The task is to find the pressure at which Ga2O3 (R-3c) has a lattice parameter c of 13.4611 Å, within 0.0080 Å. I use PBE+D3(BJ) calculations in SIESTA 5.4.2 for it. I can run the calculations at 0, 1.5, 3 and 6 GPa and at no other settings.

At 0 GPa, the first run comes out at 13.5368 Å. The value so far is too high. Since pressure usually shortens the lattice parameters, I move to 3 GPa, which gives 13.4596 Å. It falls within the tolerance, which ends the search after two runs. By interpolation between the runs, the value would be exactly 13.4611 Å at about 2.94 GPa.